In this section I look among 13 crystals of two elements for one whose mean nearest-neighbour distance is 2.788 Å, to within 0.030 Å. Each candidate was calculated in turn with r2SCAN, using VASP 6.6.1. The following table shows the mean atomic mass for each candidate, known in advance.

| candidate | mean atomic mass (u) |
|---|---|
| Cd3As2 (P4_2/nmc) | 97.41 |
| Sc3Cu (Cu3Au type) | 49.60 |
| Cu3Pd (Cu3Au type) | 74.26 |
| TaRh (P4/mmm) | 141.93 |
| CaPb3 (Cu3Au type) | 165.42 |
| RhRu7 (Amm2) | 101.30 |
| TiCr2 (P6_3/mmc) | 50.62 |
| CoSi2 (fluorite) | 38.37 |
| ZrIr3 (Cu3Au type) | 166.97 |
| ReB (Cmcm) | 98.51 |
| Si5Ge3 (Cm) | 44.79 |
| TaAg (CsCl type) | 144.41 |
| TiCu (Amm2) | 55.71 |

My choice is guided by earlier results for crystals of two elements, in which those with a higher mean atomic mass mostly also show a larger mean nearest-neighbour distance.

For TiCu, the first candidate, I obtain 2.614 Å.

The result is below the target. Moving to a higher mean atomic mass, I took Cd3As2, at 97.41 u, which gives 2.642 Å.

This is too low, so I turned to a crystal with a higher mean atomic mass: RhRu7, whose mean atomic mass is 101.30 u. It gives 2.634 Å.

The result for RhRu7 does not follow the rule of thumb and lies further from the target. The mean atomic mass is therefore not the only factor, and I continue. Since the value falls short of the target, the next candidate should have a higher mean atomic mass. I chose TaRh (141.93 u) and obtained 2.786 Å.

I stop here, since this crystal meets the target of 2.788 Å.